Among 12 crystals of space group P4mm that contain oxygen, we look for a crystal whose minimum direct gap equals 0.342 eV within 0.050 eV. Each candidate is calculated in turn with PBEsol in the unnamed code.

Earlier calculations report the mean nearest-neighbour distance of all candidates, and the table below summarises these values.

| candidate | mean nearest-neighbour distance (Å) |
|---|---|
| KNbO3 | 2.09 |
| PbZrO3 | 2.13 |
| NaNbO3 | 2.04 |
| LiNbO3 | 1.92 |
| SrTiO3 | 2.07 |
| CsNbO3 | 2.10 |
| SrSnO2 | 2.26 |
| RbNbO3 | 2.08 |
| Mg2ZnCdO4 | 2.10 |
| PbTiO3 | 1.99 |
| Th2PIO2 | 2.60 |
| KLaScTaO6 | 2.13 |

For crystals of space group P4mm that contain oxygen, earlier results link a larger mean nearest-neighbour distance to a smaller minimum direct gap in most cases, which directs the search.

Starting with LiNbO3, we find a minimum direct gap of 2.619 eV.

Since the result is too high, the next candidate has a larger mean nearest-neighbour distance. For Th2PIO2 (2.60 Å), we obtain 0.362 eV.

The result identifies this crystal as the one sought.